Finding the biaxial strain in the (0001) plane that gives W2MoN3 (R3) a chosen volume per atom

The task here is to find the biaxial strain in the (0001) plane at which the volume per atom of W2MoN3 (R3) comes to 11.70 Å³, within 0.02 Å³. We answer it by calculation with PBEsol in VASP 6.6.1. Only a discrete set of settings can be examined here, namely -1.6, -0.8, 0, +0.8 and +1.6 %.

At 0 %, the starting point, the result is 11.57 Å³. It helps here to recall that stretching a crystal usually gives it more volume. The value obtained so far is too low, so the next run uses +1.6 %, on the side this indicates, and yields 11.80 Å³. A straight line through the last two points meets the target at about +0.90 %. The nearest available setting, +0.8 %, yields 11.69 Å³. That is within the tolerance, and the search stops here.